The aim is to find the share of Ti replaced by Hf at which the density of Ti2SiGe (Pmmm) reaches 9.18 g/cm³, within 0.30 g/cm³. This is determined by calculations with PBE in VASP 6.6.1. No settings other than 0, 25, 50, 75 and 100 % are accessible in the calculations.

The first setting tested was 25 %, giving 6.69 g/cm³.

Being below the target, this value calls for a second run to show which way to go. At 50 %, 8.02 g/cm³ was obtained.

A straight line through the last two runs reaches the target at about 72 %. The nearest available setting, 75 %, gave 9.19 g/cm³.

This is within the tolerance of the target, and the search was ended after three runs.